## Reaching a wanted volume per atom in CdSnO3 (C2/m) by adjusting the biaxial strain in the (001) plane

Using r2SCAN in VASP, we search for the biaxial strain in the (001) plane at which the volume per atom of CdSnO3 (C2/m) equals 12.77 Å³ to within 0.03 Å³. The only settings at which we can run the calculation are -3, -2, -1 and 0 %.

The first run, at 0 %, gives 13.37 Å³. We know that stretching a crystal usually gives it more volume. With the current value too high, this points us toward -1 %, and the run there gives 13.18 Å³.

By a linear estimate from the last two runs, the target should lie at about -3.2 %. The run at -3 %, the nearest setting available, gives 12.79 Å³. Since this is within the tolerance of the target, the search ends at this point.